# Matching a wanted Young's modulus within crystals that contain oxygen

Target: Young's modulus of 420.1 GPa ± 10.0 GPa among 14 crystals that contain oxygen. Candidates are calculated one by one with PET-OMAD-S in UPET 0.3.1. Known volumes per atom of the candidates, from earlier calculations:

| candidate | structure | volume per atom (Å³) |
|---|---|---|
| NaSbO3 | R-3 | 13.2 |
| BaMo2PbO8 | I-4 | 15.6 |
| TaNbV2O10 | P1 | 12.9 |
| Nb2PbO6 | P-31m | 14.3 |
| NaTlO2 | R-3m | 13.5 |
| ReMoO6 | P4mm | 13.4 |
| La2SO2 | P-3m1 | 19.6 |
| KLiO | I4/mmm | 19.5 |
| TiSi3O8 | Cmmm | 8.5 |
| MgO | wurtzite | 11.9 |
| ZrSi2GeO8 | Pm | 9.4 |
| Ba2YTaO6 | Fm-3m | 14.9 |
| Ca2ZnWO6 | P2_1/c | 11.6 |
| AlBiO3 | R3c | 11.0 |

In earlier results for crystals that contain oxygen, volume per atom and Young's modulus mostly move in opposite directions: a larger volume per atom goes with a lower Young's modulus. The next candidate is chosen on that basis.

Starting with BaMo2PbO8: 57.1 GPa.

The result is too low. Moving to a smaller volume per atom, TiSi3O8 at 8.5 Å³ gives 426.1 GPa.

That is within the tolerance around the target of 420.1 GPa, so this crystal is the answer. The search took two runs.